### The elastic constant C33 of AlN (wurtzite) as a function of biaxial strain in the (0001) plane: locating a target value

The question is at which biaxial strain in the (0001) plane the elastic constant C33 of AlN (wurtzite) reaches 295.3 GPa, within 6.0 GPa. We answer it with PBEsol calculations in Quantum ESPRESSO 7.5. Keep in mind that calculations are possible at -2, -1, 0, +1 and +2 % and at no other settings.

At +1 %, the first calculation gives 326.8 GPa.

That is too high. With one run we cannot tell which way to go, so a second run is made at 0 %. It gives 357.5 GPa.

The last two runs, joined by a straight line, point to roughly +2.0 %. At +2 %, the nearest setting available, the result is 295.9 GPa.

With this, the target of 295.3 GPa is met within the tolerance, and the search stops.

All of the runs discussed so far are gathered below, in the order in which they were made.

<table>
<tr><th>strain (%)</th><th>C33 (GPa)</th></tr>
<tr><td>1</td><td>326.8</td></tr>
<tr><td>0</td><td>357.5</td></tr>
<tr><td>2</td><td>295.9</td></tr>
</table>